At what biaxial strain in the (001) plane does the volume per atom of BaSrZr2O6 (P4/mmm) come to 14.834 Å³, within 0.040 Å³? This is settled by calculations with VASP using r2SCAN. In practice this question can only be addressed at 0, +1.2, +2.4 and +3.6 %, since these are the only settings at which runs are possible.

At 0 %, the initial calculation yields 14.587 Å³. The result so far was too low, and since stretching a crystal usually gives it more volume, the next run used +2.4 %, which gave 15.129 Å³.

A straight line through the last two runs reaches the target at about +1.1 %, and the nearest available setting, +1.2 %, gives 14.855 Å³. As this result falls within the tolerance around the target of 14.834 Å³, the search stopped at this point.

The following table gathers all of the runs just described, kept in their original sequence.

| strain (%) | volume per atom (Å³) |
|---|---|
| 0 | 14.587 |
| 2.4 | 15.129 |
| 1.2 | 14.855 |